For NbP (I4_1md) we seek the share of Nb replaced by Ta that brings its volume per atom to 15.50 Å³, allowing a tolerance of 0.01 Å³. The calculations are run with PET-OMAD-S in UPET. The settings at which a run can be made are 0, 25, 50, 75 and 100 %, and none besides.

We begin at 25 % and obtain 15.54 Å³. We are above the target, but with only one point we cannot say which way to move. A run at 75 % gives 15.48 Å³. Drawing a straight line through the two most recent results, we expect the target near 58 %. We therefore run at 50 %, the closest setting to hand, and obtain 15.51 Å³. The target is reached at 50 %, where the value is 15.51 Å³, after three runs.